**Finding the share of Mg replaced by Sr that gives MgSe (rock salt) a set volume per atom**

We want the share of Mg replaced by Sr at which the volume per atom of MgSe (rock salt) reaches 29.52 Å³, within 0.50 Å³. PBEsol calculations in VASP 6.6.1 answer this. We restrict the search to the settings we can compute, which are 0, 25, 50, 75 and 100 %.

The first run, at 25 %, gives 23.19 Å³. The result lies too low. A single run cannot show the trend. We test 0 % and get 20.21 Å³.

The linear estimate from the last two runs is about 78 %. The nearest setting we can use is 75 %. The result is 27.91 Å³. Fit a straight line to the last two points. It predicts the target at about 91 %. At 100 %, the nearest setting, we obtain 29.85 Å³. We are within the tolerance now, and the search stops after four runs.